Calculations with MACE-MPA-0+D3(BJ) in MACE search 13 crystals that contain zinc for a shear modulus of 46.9 GPa, within 2.0 GPa. One candidate is calculated at a time. The following table shows the volume per atom for each candidate, taken from earlier calculations.

```
candidate           volume per atom (Å³)
Zn5Hg3O8 (Pm)                      14.07
MgZn3CdO5 (R3m)                    12.89
ZnSnO3 (R3m)                       12.08
Na4Zn2GeSnO8 (P-1)                 11.08
Zn4SiGeO8 (I-4)                    11.99
MgZnCdO3 (Cm)                      13.34
Mg2Zn5O7 (R3m)                     12.09
ZnHgS2 (R3m)                       22.61
MgZnFeH6 (F-43m)                    6.65
ZnHg2Te2S (P3m1)                   29.95
Mg3Zn2Se5 (I4/mmm)                 19.35
Mg3ZnGe2O8 (P-3m1)                 11.14
RbZnCl3 (P6_3/mmc)                 25.57
```

In crystals that contain zinc, the volume per atom and the shear modulus mostly move in opposite directions, as earlier results show. Those with a larger volume per atom thus tend to have a lower shear modulus. This guided the search. MgZnFeH6 is calculated first. Its shear modulus comes out as 59.7 GPa. The value is too high. The search moves to a larger volume per atom. Zn4SiGeO8, with 11.99 Å³, gives 38.4 GPa. A linear estimate from the last two results gives a volume per atom of about 9.86 Å³. The closest remaining crystal is Na4Zn2GeSnO8, at 11.08 Å³. Its result is 63.3 GPa. This exceeds the target. Mg3ZnGe2O8 is chosen next, since its volume per atom of 11.14 Å³ is larger. The result is 46.7 GPa. This crystal is the one sought. The search needed four runs in total.